**Tuning the uniaxial stress of Ag4SiGeS6 (P1) by strain along [100] under uniaxial stress**

At which strain along [100] under uniaxial stress does the uniaxial stress of Ag4SiGeS6 (P1) reach -0.7 GPa, within 0.1 GPa? I answer this question with calculations using PBEsol in VASP. Calculations are available only at the following settings: -2, -1, +1 and +2 %.

I started the search at -1 %, where the value comes out as -0.5 GPa. It is known that more stretching needs more tensile stress. With the current value too high, this points me towards -2 %, where the result is -1.0 GPa. The closest I can get is -1 %, which gives -0.5 GPa. The target of -0.7 GPa lies between the results for -2 % and -1 %, neighbouring settings with no other available setting between them, and neither is within the tolerance. Joining the two results by a straight line, I find the target at about -1.4 %.